Target mean nearest-neighbour distance within crystals of space group R3m: candidate search

Sought is the crystal among 13 crystals of space group R3m with a mean nearest-neighbour distance of 2.5209 Å, within 0.0300 Å. The mean nearest-neighbour distance is calculated one candidate at a time with LDA in VASP.

Known values of the mean atomic mass for all candidates are as follows.

| candidate | mean atomic mass (u) |
|---|---|
| AgBiTe2 | 143.0 |
| BePbTeS | 94.0 |
| Li2Zn2GaSb | 56.0 |
| Cd3HgTe3Se | 124.9 |
| SiC | 20.0 |
| GeTe | 100.1 |
| ZnCd3TeSe3 | 95.9 |
| TaVSiC | 68.0 |
| AlBP2 | 24.9 |
| Co3Pd3Sn2 | 91.7 |
| Si3Ge4Sn | 61.7 |
| BeGeBi2 | 124.9 |
| Ti3Co7Mo3 | 64.9 |

Earlier results for crystals of space group R3m show that those with a higher mean atomic mass mostly have a larger mean nearest-neighbour distance. This is used to guide the choice of candidates.

The first candidate is SiC, with a mean nearest-neighbour distance of 1.8782 Å.

Too low. A higher mean atomic mass is chosen next, that of GeTe (100.1 u), which yields 2.8256 Å.

A straight line through the last two points meets the target at a mean atomic mass of about 74.3 u. The nearest remaining crystal is TaVSiC (68.0 u), which gives 2.1942 Å.

From a straight line through the two latest results, a mean atomic mass of about 84.6 u is expected. Of the remaining crystals, Co3Pd3Sn2 (91.7 u) is nearest, giving 2.5029 Å.

The search ends with Co3Pd3Sn2, whose value of 2.5029 Å meets the target of 2.5209 Å after four runs.